Let us ask at what thickness of a film with (0001) faces the electron affinity of ZnSnO3 (R-3) equals 4.8 eV, allowing a tolerance of 0.1 eV. The answer comes from calculations with LDA, made in VASP. A word on the structures: they were relaxed with PBE before the calculations reported here. For this question the available settings are 4.8, 9.5, 14.3 and 19.1 Å, and the answer must be drawn from among them.

The search starts at 14.3 Å, where the calculation gives 5.6 eV.

The value is too high. Since one run alone does not show which way to go, we make a second at 9.5 Å, which gives 5.4 eV.

Continuing in the same direction to 4.8 Å, since the last step fell short, we find 4.8 eV.

The result meets the target of 4.8 eV within the tolerance, which ends the search after three runs.